Among 14 crystals that contain gold, we look for one with a Debye temperature of 137.54 K, within 10.00 K. The Debye temperature is calculated with SevenNet-l3i5 in SevenNet 0.13.0 for one candidate after another. The volume per atom of each candidate is known from earlier calculations and is listed below.

```
candidate           volume per atom (Å³)
Au3Pt (Cu3Au type)                  17.3
NaAuO (Cmme)                        19.6
Cu5AuSn2 (Pmm2)                     15.4
AuPt (P4/mmm)                       16.7
MnAu3 (Cu3Au type)                  16.8
LiAu3O2 (R-3m)                      16.3
InAu2Pd (P3m1)                      18.7
TiCoAuMo (P4mm)                     15.1
V6FeAu (Pm-3)                       13.6
AuPt7 (Fm-3m)                       16.0
Ca4AgAuO6 (C2/m)                    14.3
Ag4Au4Sn (Imm2)                     18.7
Al2AgAuO4 (C2/m)                    11.5
Cu2AgAuSn4 (P3m1)                   21.6
```

To choose the next candidate, we use a trend seen in earlier results for crystals that contain gold: where the volume per atom is larger, the Debye temperature is mostly lower.

1. Starting with AuPt7, we obtain 210.54 K.
2. Too high, then, and so the next candidate should have a larger volume per atom. We take Au3Pt (17.3 Å³) and find 161.72 K.
3. The result is above the target. We therefore try InAu2Pd, with a larger volume per atom of 18.7 Å³, and obtain 143.66 K.

The search is finished, since this crystal comes close enough to 137.54 K. It took three runs.